The share of Zn replaced by Mg at which Zn4Cd4Te5Se3 (Pm) reaches a target formation energy

For Zn4Cd4Te5Se3 (Pm), we search for the share of Zn replaced by Mg that gives a formation energy of -0.688 eV/atom within 0.010 eV/atom. The calculations use PET-OMat-S in UPET 0.3.1. Only the settings 0, 25, 50, 75 and 100 % are open to calculation.

We start at 25 % and obtain -0.583 eV/atom. The value is too high. With only one run we cannot tell the direction, so we try 0 % as well and obtain -0.523 eV/atom. A straight line through the two latest results crosses the target near 69 %. We therefore calculate at 75 %, the nearest setting, and get -0.691 eV/atom. The value falls within the tolerance, and the search concludes here.